**The search for a given Fermi velocity among crystals of space group Cmmm**

Calculations with PBEsol in FLEUR are used to find, among 14 crystals of space group Cmmm, a crystal with a Fermi velocity of 5.004 ×10⁵ m/s, within 0.100 ×10⁵ m/s. The candidates are treated one at a time. The calculations were performed on crystal structures that had first been relaxed with PBE. The following table lists the known mean atomic mass of each candidate.

```
candidate  mean atomic mass (u)
HfW                         181
ZrHfSi2                      81
TiW                         116
NbW                         138
Ni3Pt                        93
TaAg                        144
ZrW                         138
HfVSi2                       71
TaMo                        138
TiNbSi2                      49
AgW                         146
TaGa                        125
TiTa                        114
HfTiSi2                      71
```

The choice of candidates draws on earlier results for crystals of space group Cmmm, which indicate that a higher mean atomic mass mostly goes together with a higher Fermi velocity.

The search begins with ZrHfSi2, for which the calculation gives 4.361 ×10⁵ m/s. This value is too low, so a crystal with a higher mean atomic mass is considered next: Ni3Pt, whose mean atomic mass is 93 u. It gives 2.369 ×10⁵ m/s. With Ni3Pt, the result diverged from the target in spite of the rule of thumb, which suggests that more than the mean atomic mass is involved. To raise the result, a candidate with a higher mean atomic mass is selected, namely HfW (181 u). It yields 5.005 ×10⁵ m/s. With this result, the crystal sought has been found, the target of 5.004 ×10⁵ m/s having been met after three runs.